## Which of the crystals that contain sulfur meets a set density

We search 11 crystals that contain sulfur for one with a density of 7.237 g/cm³, within 0.200 g/cm³, computing candidates one by one with r2SCAN+D3(BJ) in VASP 6.6.1.

The candidates and their known mean atomic masses are as follows.

```
candidate          mean atomic mass (u)
W2Se3S (Pmc2_1)                   106.1
ZrReTe2S2 (P-6m2)                  99.5
TiS2 (R-3m)                        37.3
TiSnSe2S2 (P3m1)                   64.8
Zr3HfS8 (C2/m)                     59.1
BeS (P-3m1)                        20.5
Sn5TeSe8S (P3m1)                   92.3
TiZnAs2S8 (C2)                     43.3
WSeS (Pm)                          98.3
Re2WS6 (P-6m2)                     83.2
MoSeS (C2/m)                       69.0
```

Among crystals that contain sulfur, a higher mean atomic mass has mostly gone with a higher density in earlier results, and the search uses this as a guide.

1. We start with W2Se3S, which gives 8.845 g/cm³.
2. Above target, so we choose a lower mean atomic mass. Re2WS6 (83.2 u) gives 7.359 g/cm³.

Here the search ends, since this is the crystal that was looked for.